At which share of Cl replaced by F does the lattice parameter a of RbCl (rock salt) come to 6.1627 Å, give or take 0.0500 Å? We answer this with PBEsol+D3 runs in SIESTA 5.4.2. The available settings are limited to 0, 25, 50, 75 and 100 %, and the answer must be sought among these.

The first run, at 0 %, gives 6.5558 Å. Since the first run already used an extreme setting and its value was too high, the search can only move one way. 50 % is next and gives 6.1757 Å. This falls within the tolerance of the target, and the search ends after two runs.